### Searching crystals of space group R3m that contain oxygen for a target band gap

The question here is which of 8 crystals of space group R3m that contain oxygen has a band gap of 3.2 eV, within 0.1 eV, with the band gap calculated for one candidate at a time at the PBE+D3(BJ) level in GPAW 26.7.0. Before these calculations, all structures were relaxed using PBEsol. The table below gives the mean atomic mass of each candidate, which is known beforehand.

```
candidate	mean atomic mass (u)
MgAl2O4	20.32
MgAlGa3CdO8	35.78
MgZnAl3GaO8	26.31
Si3SnO8	27.58
MgSO	24.12
Si3GeO8	23.74
Al2O3	20.39
MgAl3GaCdO8	29.67
```

For crystals of space group R3m that contain oxygen, earlier results show that the mean atomic mass and the band gap mostly move in opposite directions, with a higher mean atomic mass usually coinciding with a smaller band gap, and the search made use of this. The first candidate is Al2O3, whose band gap comes out as 4.2 eV. Too high a result leads next to Si3GeO8, whose mean atomic mass of 23.74 u is higher, and the calculation gives 4.8 eV. Against expectation, Si3GeO8 takes the search further from the target, showing that the mean atomic mass does not account for everything. As the result exceeds the target, the search turns to a crystal with a higher mean atomic mass, namely MgAl3GaCdO8 (29.67 u), and obtains 3.2 eV. This value matches the target of 3.2 eV within the tolerance, so this crystal is the one sought.